Calculations with r2SCAN in the unnamed code serve to find the pressure that brings the density of LiGa2Pd (Heusler) to 7.8 g/cm³, to within 0.1 g/cm³. Calculations are available only at 0, 5, 10 and 15 GPa, so the answer must be chosen from these settings.

At 0 GPa, the starting point, the result is 7.4 g/cm³. The value so far is too low. Since pressure raises the density, the next run uses 5 GPa, which gives 7.7 g/cm³. With this result inside the tolerance, the search stops.